The goal is to find which of 10 crystals of space group F-43m has a minimum direct gap of 0.803 eV, within 0.100 eV. The minimum direct gap is calculated with PBE in GPAW 26.7.0, one candidate at a time. Earlier calculations give the mean nearest-neighbour distance for every candidate. We collect them in the following table.

| candidate | mean nearest-neighbour distance (Å) |
|---|---|
| MgZnAl4Te8 | 2.76 |
| MgAl4SnO8 | 1.99 |
| MgZnAl4O8 | 1.94 |
| BaCaZrSnO6 | 2.24 |
| MgZnAl4Se8 | 2.54 |
| MgZnIn4O8 | 2.09 |
| CaLaTlMoO6 | 2.16 |
| MgZnAl4S8 | 2.40 |
| TaMnAlRh | 2.64 |
| PtTeS | 2.51 |

Earlier results for crystals of space group F-43m show a trend. Those with a larger mean nearest-neighbour distance mostly have a smaller minimum direct gap. We use this to guide the choice. The first crystal to be calculated is MgZnIn4O8. It gives 1.529 eV. Since the value is too high, the search moves to a larger mean nearest-neighbour distance. The next candidate is BaCaZrSnO6, with 2.24 Å. It gives 3.878 eV. With BaCaZrSnO6, the search moved in the wrong direction. This goes against the rule of thumb. Other things besides the mean nearest-neighbour distance must matter. The next step follows. Since the value is too high, the search moves to a larger mean nearest-neighbour distance. The next candidate is MgZnAl4Te8, with 2.76 Å. It gives 0.858 eV. The target of 0.803 eV is met within the tolerance. The search over crystals took three runs.